The question here is which of 16 films that contain silicon has a work function of 4.871 eV, within 0.050 eV. The work function was calculated with r2SCAN in the unnamed code, for one candidate at a time. The following table lists the mean nearest-neighbour distance of each candidate, taken from earlier calculations.

```
candidate         crystal structure                     film  mean nearest-neighbour distance (Å)
TiNbSi4(110)                   F222                    8.3 Å                                2.510
VCoSi(110)             half-Heusler                    5.7 Å                                2.257
W2SiC(11-20)                  P-6m2                    7.4 Å                                2.200
W2Si3Ge(010)                   Amm2                    4.6 Å                                2.535
WMoSi4(100)                    Cmmm                    6.8 Å                                2.539
NiSi(100)                      Pnma                   10.4 Å                                2.260
NbWSi2C4(11-20)                P3m1                    4.7 Å                                1.890
SiC(11-20)                     R-3m                   13.9 Å                                1.717
IrRuSiGe(110)                  P4mm                    6.2 Å                                2.461
LaRhSi(001)                   P2_13                    9.5 Å                                2.499
Ti4Si2GePb(010)                   –   7 Å, Pb at the surface                                2.637
NiPtSiGe(010)                Pmc2_1                   11.9 Å                                2.347
ZrTi2Ta3Si6(100)                  –  10 Å, Zr at the surface                                2.583
TiTaSi4(100)                   Amm2                    8.8 Å                                2.470
NiPdSi2(100)                 Pmn2_1                    8.5 Å                                2.293
HfVSi4(010)                    Amm2                    5.4 Å                                2.480
```

Among films that contain silicon, a larger mean nearest-neighbour distance mostly goes with a smaller work function, according to earlier results. This guides which candidate to try next.

1. The search begins with TiNbSi4(110). Its work function is 4.130 eV.
2. Too low a value calls for a smaller mean nearest-neighbour distance. The next candidate is VCoSi(110), at 2.257 Å, and it gives 4.502 eV.
3. This is below the target, so we turned to W2SiC(11-20), whose mean nearest-neighbour distance of 2.200 Å is smaller. Its result is 4.471 eV.
4. Here the rule of thumb does not hold: W2SiC(11-20) moves the result away from the target. Other factors besides the mean nearest-neighbour distance evidently matter, and the search continues. Since the result is too low, we moved to a smaller mean nearest-neighbour distance and calculated NbWSi2C4(11-20) (1.890 Å), obtaining 4.328 eV.
5. The rule of thumb fails for NbWSi2C4(11-20), whose result lies further from the target. The mean nearest-neighbour distance alone does not determine the outcome, so we proceed with further candidates. Since the result is too low, we moved to a smaller mean nearest-neighbour distance and calculated SiC(11-20) (1.717 Å), obtaining 4.893 eV.

With this result, the crystal is identified after five runs.